### The biaxial strain in the (0001) plane at which Zr2Hf2Se5S3 (P3m1) reaches the wanted density

To find the biaxial strain in the (0001) plane at which Zr2Hf2Se5S3 (P3m1) has a density of 6.018 g/cm³ (within 0.010 g/cm³), I did a series of MACE-MPA-0+D3(BJ) runs with MACE. Bear in mind that the only settings available for runs are 0, +1, +2 and +3 %.

I started at 0 %, which gave 6.120 g/cm³. So far the value had come out too high. As stretching a crystal usually lowers its density, the sensible next step was +2 %, and that run gave 5.926 g/cm³. Drawing a straight line through the last two results gives about +1.1 % for the target. The closest setting I could use was +1 %, and there the result was 6.021 g/cm³. That falls within the tolerance, so no further runs were needed.